# Target formation energy in crystals that contain vanadium

The formation energy of 14 crystals that contain vanadium is calculated one by one with PBE (VASP) until one reaches −2.61 eV/atom within 0.10 eV/atom.

Candidates with their known mean atomic mass:

| candidate | mean atomic mass (u) |
|---|---|
| Y3VCo8 (R3m) | 65.8 |
| V2Fe3Sn3 (Ibam) | 78.2 |
| V3Mo2B (P4_132) | 59.3 |
| VRuP6 (P-1) | 42.2 |
| ZrV6Si2Ge4 (P6/mmm) | 57.2 |
| VAlSb (P3_112) | 66.6 |
| VIr4B2P (I4/mcm) | 109.1 |
| TiVO4 (C2/c) | 27.1 |
| Ba2VAlO6 (P4/mmm) | 44.9 |
| Ti3VWC5 (R3m) | 43.8 |
| Tm2ZrV3Ge6 (Immm) | 84.8 |
| LuVAl6Fe5 (Imm2) | 51.3 |
| VN (WC type) | 32.5 |
| RbPrV4P4 (P4/mmm) | 55.4 |

The choice of candidates relies on earlier results for crystals that contain vanadium, in which a higher mean atomic mass has mostly come with a higher formation energy.

VRuP6 first. Result −0.42 eV/atom.

Too high, so the search moves to a lower mean atomic mass. TiVO4, with 27.1 u, gives −2.68 eV/atom.

This is the crystal sought. Search closed.